The search concerned 14 crystals that contain tantalum. A formation energy of −0.249 eV/atom, with a tolerance of 0.060 eV/atom, was to be found, and the candidates were calculated one at a time at the LDA level with Quantum ESPRESSO 7.5.

From earlier calculations, the following values of volume per atom are available for the candidates.

```
candidate         structure  volume per atom (Å³)
TaCo2Cu              P4/mmm                11.579
Ti2Ta2P3N            I4/mmm                14.074
HfTaCN                  R3m                11.015
Ta2MoCN2               Amm2                10.978
TaAlWMo               F-43m                15.431
Ta2VN3                P-6m2                 9.753
Ta4NbC5                R-3m                10.767
NaTaO3     cubic perovskite                11.861
Hf2TaC3               P-3m1                11.540
TaMo2                I4/mmm                15.667
TaAl2Cu              P4/mmm                14.151
TaMo2                 P-3m1                15.648
TiTa2                  Cmcm                16.690
TiTaAl4                Amm2                15.235
```

Earlier results for crystals that contain tantalum show that those with a larger volume per atom mostly have a higher formation energy. This is used to guide the choice of candidates.

Ta4NbC5 was calculated first, yielding a formation energy of −0.673 eV/atom. A result below the target was obtained, so NaTaO3 was selected, having a larger volume per atom of 11.861 Å³. The calculation gave −2.943 eV/atom. For NaTaO3, the deviation from the target increased, in contradiction to the rule of thumb. Factors other than the volume per atom must contribute, and further candidates were considered. Since the last result was too low, a candidate with a larger volume per atom was taken. For TiTa2 (16.690 Å³), 0.060 eV/atom was obtained. A linear estimate from the last two results placed the target at a volume per atom of about 16.193 Å³. The nearest candidate left was TaMo2 (I4/mmm) (15.667 Å³), which gave −0.173 eV/atom. A linear estimate from the last two results indicated a volume per atom of about 15.333 Å³. The nearest remaining candidate, TaAlWMo (15.431 Å³), yielded 0.078 eV/atom. Contrary to the rule of thumb, the result for TaAlWMo departed from the target. The volume per atom alone is thus insufficient as a guide, and the search was continued. Since the last result was too high, a candidate with a smaller volume per atom was taken. For TaAl2Cu (14.151 Å³), −0.269 eV/atom was obtained. This crystal is therefore the one that was sought, and the search is ended.